The aim is to identify the shear strain between [001] and [110] for which the mean nearest-neighbour distance of Ir (fcc) equals 2.672 Å to within 0.003 Å. This is addressed by calculations with LAMMPS 22 Jul 2025 at the MEAM level. The set of settings for which runs are possible is limited to 0, +2.25, +4.5 and +6.75 %.

The initial run is performed at 0 % and gives 2.715 Å. A value that was too high was obtained at the extreme setting used first, so that only one side of the range was left to be searched. The calculation with +4.5 % gave 2.672 Å. This result meets the target within the tolerance. The search was accordingly concluded, two runs having been made in all.